Using UPET 0.3.1 with PET-OMAD-S, we search for the biaxial strain in the (0001) plane at which the maximum zone-centre phonon frequency without LO shift of TiSiC2 (P6_3mc) comes to 769 cm⁻¹ within 2 cm⁻¹. The calculations are limited to a fixed set of settings, namely -2, -1, 0, +1 and +2 %.

The search begins at −1 %, with a result of 798 cm⁻¹. The result lies above the target. To learn which way to go, we add a run at +1 %, which gives 778 cm⁻¹.

A linear estimate from the last two results puts the target near +1.9 %. We therefore run at +2 %, the closest available setting, and obtain 768 cm⁻¹. This is close enough to the target of 769 cm⁻¹, within the tolerance, and the search ends after three runs.